Finding the right pressure for the onset of strong absorption of SrSnO3 (I4/mcm)

We looked for the pressure that brings the onset of strong absorption of SrSnO3 (I4/mcm) to 4.339 eV, with a tolerance of 0.020 eV, using r2SCAN in VASP. The calculations could be done at 0, 1.5, 3 and 6 GPa only.

We started at 0 GPa and got 4.137 eV. The value from the first run, at the extreme setting, was too low. With only one direction left to go, we moved on to 1.5 GPa. This run gave 4.240 eV. The linear estimate from the last two runs is about 2.9 GPa. We used 3 GPa, the nearest available setting, which gives 4.333 eV. That lies within the tolerance of the target, so no more runs are needed.